### Tuning the lattice parameter c of Sn (I4_1/amd) by pressure

We search for the pressure that brings the lattice parameter c of Sn (I4_1/amd) to 3.1821 Å, with a tolerance of 0.0030 Å. Each run uses MACE-MPA-0 in MACE 0.3.16. The choice of settings is limited to 0, 1, 2 and 3 GPa.

The first run, at 0 GPa, gives 3.2052 Å. So far the result is too high. We know that pressure usually shortens the lattice parameters. This points to 2 GPa as the next setting, which gives 3.1601 Å. A straight line through the last two runs reaches the target at about 1.0 GPa. The nearest available setting is 1 GPa, which gives 3.1816 Å. The result lies within the tolerance, and the target of 3.1821 Å is met after three runs.